Which biaxial strain in the (001) plane puts the volume per atom of Al3Ga3SbAs5 (Cm) at 23.95 Å³, within 0.05 Å³? Calculations with MACE-MPA-0+D3(BJ) in MACE 0.3.16 settle it. Runs are only available at -1, 0, +1 and +2 %.

First run at 0 %, result 23.66 Å³.

Stretching a crystal usually gives it more volume. With the current value too low, that points to +1 %, and the run there gives 23.98 Å³.

That is within the tolerance, so the search stops here.

Interpolated, the exact value 23.95 Å³ falls at about +0.91 %.